We look for a crystal among 13 crystals that contain magnesium whose isotopically pure lattice thermal conductivity at 300 K is 13.0 W/(m K), to within 0.8 W/(m K). Each candidate is calculated in turn, using PET-OMat-S in UPET. The transverse speed of sound of each candidate is known from earlier calculations. The values are listed below.

| candidate | structure | transverse speed of sound (km/s) |
|---|---|---|
| Mg3Sb2 | P-3m1 | 1.91 |
| MgZnCd2O4 | Amm2 | 2.41 |
| NaMgAs | P4/nmm | 2.58 |
| MgGeO3 | R-3 | 4.36 |
| CaMg2AsP | P3m1 | 3.64 |
| Mg3P2 | P-3m1 | 3.41 |
| MgGaInO4 | Imma | 3.36 |
| Mg2ZnCdO4 | P3m1 | 2.91 |
| MgZnCd2Te4 | Amm2 | 1.69 |
| MgAl2O4 | spinel | 5.43 |
| MgSiO3 | R-3 | 5.67 |
| MgTiO3 | R3c | 4.43 |
| MgCd2Te3 | I-4m2 | 1.60 |

Within crystals that contain magnesium, the transverse speeds of sound and isotopically pure lattice thermal conductivities at 300 K from earlier results mostly rise together. A higher transverse speed of sound thus points to a higher isotopically pure lattice thermal conductivity at 300 K. This guides which candidate is tried next.

First, MgGaInO4 is calculated. The result is 12.1 W/(m K).

The value is below the target. The next candidate needs a higher transverse speed of sound. Mg3P2 has 3.41 km/s and gives 2.4 W/(m K).

Against the trend, Mg3P2 gives a result further from the target. The search goes on, with transverse speed of sound as a guide but not a rule. Since that is too low, MgAl2O4, with a higher transverse speed of sound of 5.43 km/s, is next. Result: 29.5 W/(m K).

From a linear estimate through the last two points, the target lies at a transverse speed of sound of about 4.20 km/s. MgGeO3, at 4.36 km/s, comes closest and returns 12.7 W/(m K).

This matches the target of 13.0 W/(m K) within the tolerance. It is the crystal that was sought.